In this example we search for a value of the biaxial strain in the (100) plane. At that value, the in-plane stress of HgCl (I4/mmm) should be -0.701 GPa, give or take 0.070 GPa. We use rev-vdW-DF2 in VASP for every run. Only the following settings can be chosen for a run: -2, -1, +1 and +2 %.

First we try +2 %. We obtain 0.677 GPa. The current value is too high. Here the physics helps, since more stretching needs more tensile stress. The next setting is therefore -1 %. It gives -0.350 GPa.

Draw a straight line through the last two runs. It reaches the target at about -2.0 %. The nearest available setting is -2 %, which gives -0.731 GPa. That is what we wanted. The target of -0.701 GPa is reached within the tolerance, and the search ends after three runs.

For reference, the following table collects all the runs in the order we made them.

```
strain (%)	in-plane stress (GPa)
2	0.677
-1	-0.350
-2	-0.731
```